At what pressure does the density of Rh (fcc) come to 13.05 g/cm³, within a tolerance of 0.02 g/cm³? This is settled by calculations at the PBEsol level in ABINIT 10.8.3. Calculations are, however, available only at 0, 2.5, 5, 7.5 and 10 GPa, so the answer must be drawn from these settings alone.

The first run, at 0 GPa, gives 12.63 g/cm³. 5 GPa is the setting taken next. The reasoning is straightforward: the value is at present too low, and pressure raises the density. At 5 GPa the calculation gives 12.84 g/cm³. Drawing a straight line through the two most recent results, one expects the target at roughly 10.0 GPa. At 10 GPa, the nearest available setting, the value is 13.04 g/cm³. As this is within the tolerance of the target, the search is complete, having required three runs in all.